The task is to determine the share of Sb replaced by As at which the volume per atom of Ga2In4Sb3P3 (Cm) reaches 26.94 Å³, within 0.10 Å³. This is addressed by calculations with MACE-MPA-0 in MACE 0.3.16. Calculations are available only at the following settings: 0, 33.3, 66.7 and 100 %.

The starting point is 33.3 %. The result there is 27.89 Å³. With the value too high and only one run available, the correct direction is unknown. A run at 0 % gives 28.81 Å³. Using a linear estimate from the last two runs, the target lies at about 68 %. The nearest available setting, 66.7 %, gives 26.95 Å³. This satisfies the tolerance, and the search is concluded.